The question is at which biaxial strain in the (001) plane the mean nearest-neighbour distance of Ba2TiSnO6 (P4/mmm) reaches 2.206 Å, within 0.001 Å. I answered it with PBE calculations in GPAW. Runs are restricted to the following settings: 0, +1.5, +3 and +4.5 %.

The first run, at +3 %, gives 2.213 Å.
So far the value is too high. The next setting follows from the fact that stretching a crystal usually moves its atoms apart, which points to +1.5 %. Its result is 2.206 Å.
The value is acceptably close to 2.206 Å, so no further runs are needed.